### Target volume per atom for MnFeSe2 (P-3m1): scan of strain along [0001] under uniaxial stress

The volume per atom of MnFeSe2 (P-3m1) is to reach 16.07 Å³ within 0.01 Å³. The strain along [0001] under uniaxial stress needed is found by calculations with PET-OMat-S in UPET 0.3.1. Only the settings -2.4, -1.6, -0.8 and 0 % are available for runs.

First run at 0 % gives 16.19 Å³.
-1.6 % comes next, because the value is too high and stretching a crystal usually gives it more volume. It yields 16.09 Å³.
Moving further the same way, to -2.4 %, gives 16.03 Å³.
The target 16.07 Å³ lies between the results for -2.4 % and -1.6 %, yet both miss the tolerance. The nearest is -1.6 %, at 16.09 Å³. Interpolating linearly gives roughly -1.87 %.